**Adjusting the thickness of a hydrogen-capped film with (110) faces to set the electron affinity of C (diamond)**

This search aims to find the thickness of a hydrogen-capped film with (110) faces at which C (diamond) attains an electron affinity of 0.799 eV, to within 0.003 eV, using vdW-DF2 calculations in SIESTA 5.4.2. Before these calculations, the structures had been relaxed with r2SCAN. Because the runs could be performed only at 3.8, 8.8, 13.8 and 18.9 Å, the search for the wanted value is restricted to these settings.

The first run, at 3.8 Å, gives 0.977 eV.

With the first run at a limit of the range and its value too high, the search could move in one direction only. It turned next to 13.8 Å, and the result was 0.800 eV.

The value is therefore acceptable, and the search concludes after two runs in total.